Which of these 12 crystals that contain strontium reaches a mean nearest-neighbour distance of 2.590 Å (within 0.030 Å)? We check one candidate after another with PBE calculations in VASP.

The mean atomic mass is already known for every candidate, as listed below.

\begin{tabular}{lrr}
\hline
candidate & structure & mean atomic mass (u) \\
\hline
SrCaFePbO6 & F-43m & 49 \\
SrLiB3S6 & Cc & 29 \\
Sr2TiSnO6 & Pmm2 & 44 \\
Ba2SrTi3O9 & P4mm & 43 \\
BaSrTi2O6 & Fm-3m & 42 \\
SrO & rock salt & 52 \\
SrMg2N2 & P-3m1 & 33 \\
SrNiCuAs2 & I-4m2 & 72 \\
Sr3BiP & P-6m2 & 101 \\
Sr2LaTaP4 & C2/m & 77 \\
SrCdP & P-6m2 & 77 \\
SrLi4TeC & R3m & 36 \\
\hline
\end{tabular}

In earlier results for crystals that contain strontium, the crystals with a larger mean nearest-neighbour distance were mostly the ones with a higher mean atomic mass, so we use the mean atomic mass to guide the search. Our first calculation is for SrCaFePbO6. The result is 2.115 Å. That is too low, so we pick a crystal with a higher mean atomic mass next: Sr2LaTaP4, whose mean atomic mass is 77 u. It gives 2.746 Å. A straight line through the last two results puts the target at a mean atomic mass of about 70 u. Of the candidates left, SrNiCuAs2 comes nearest (72 u), and it gives 2.605 Å. This crystal meets the target of 2.590 Å within the tolerance, and the search ends.